The task is to find the uniaxial strain along z that brings the volume per atom of Pb (fcc) to 30.44 Å³, within 0.06 Å³. Each run is a calculation with PBEsol in the unnamed code. The calculations are limited to the settings -3, -2, -1.5, -1, -0.5, 0, +0.5, +1, +1.5, +2, +2.5 and +3 %.

At 0 %, the calculation gives 30.03 Å³.
The value so far is too low. We know that stretching a crystal usually gives it more volume. This tells us which side to search. The next setting is +1 %, and it gives 30.33 Å³.
From the last two points, a straight line predicts the target at roughly +1.37 %. We choose +1.5 %, which is closest. The result is 30.48 Å³.
This lies within the tolerance, so we are done.